The task is to find the thickness of a film with (001) faces at which the mean nearest-neighbour distance of WSi2 (I4/mmm) reaches 2.561 Å, within 0.002 Å. PBEsol calculations in GPAW 26.7.0 provide the answer. The available runs cover 3.9, 7.8, 11.7 and 15.6 Å and no settings in between.

A first calculation at 7.8 Å returns 2.552 Å.

With the value too low and only one run done, we test 11.7 Å to find the direction. It returns 2.562 Å.

This is close enough to 2.561 Å to meet the tolerance, so no further runs follow.